For Ta3NbO10 (Cm), the aim is a volume per atom of 13.52 Å³ within 0.03 Å³, reached by varying the biaxial strain in the (001) plane. The runs use PBEsol in VASP 6.6.1. Runs can be carried out at -1.6, -0.8, 0, +0.8 and +1.6 %, and at no other setting.

The first run, at +0.8 %, gives 13.95 Å³. It is known that stretching a crystal usually gives it more volume. As the result so far is too high, the search moves to 0 %, where the value is 13.80 Å³. Following a straight line through the two latest results leads to about -1.49 %. The nearest setting, -1.6 %, produces 13.50 Å³. With the result inside the tolerance, the search is complete after three runs.